### Finding the share of Se replaced by S at which Bi2TeSe2 (R-3m) reaches a target band gap

Finding the share of Se replaced by S at which the band gap of Bi2TeSe2 (R-3m) is 0.701 eV, within 0.020 eV, took several rVV10 calculations in the unnamed code, which I describe below. Runs are possible only at 0, 25, 50, 75 and 100 %, so that is the set of settings to choose from.

The first run, at 75 %, gave 0.772 eV.

It was too high, and without a second point I had no idea which way to go, so I ran 100 % as well, giving 0.906 eV.

That step went the wrong way, so I tried 50 %, on the other side, which gave 0.693 eV.

Since this lies within the tolerance, the search was complete after three runs.